### Adjustment of pressure to reach the required volume per atom of FeNi (P4/mmm)

At which pressure does the volume per atom of FeNi (P4/mmm) come to 10.20 Å³, within 0.02 Å³? EAM calculations in LAMMPS were used to find out. No runs could be made outside the settings 0, 1.5, 3 and 6 GPa.

At 0 GPa, the initial run yielded 10.32 Å³.

Because pressure lowers the volume per atom, and because the value so far was too high, the search continued with 1.5 GPa. This run gave 10.27 Å³.

A linear estimate from the last two results put the target at about 3.6 GPa. The run was made at 3 GPa, the closest setting, and gave 10.23 Å³.

The step had not gone far enough. Going on to 6 GPa gave 10.15 Å³.

No setting met the tolerance. The target of 10.20 Å³ lay between the results for the neighbouring settings 3 GPa and 6 GPa, but neither result was close enough. The closest was 3 GPa, with 10.23 Å³. Linear interpolation between the two put the target at about 4.1 GPa.